Calculations at the MACE-MPA-0 level with MACE 0.3.16 were used to find the strain along [110] under uniaxial stress for which the volume per atom of ZnSe (zinc blende) equals 23.62 Å³ to within 0.02 Å³. No runs are possible at settings other than -2.4, -1.2, 0, +1.2 and +2.4 %.

A value of 23.74 Å³ resulted from the initial run at 0 %. The value obtained so far was too high. Since stretching a crystal usually gives it more volume, the search moved to -1.2 %, which gave 23.62 Å³. The deviation from the target of 23.62 Å³ is smaller than the tolerance, and the search was stopped at this point.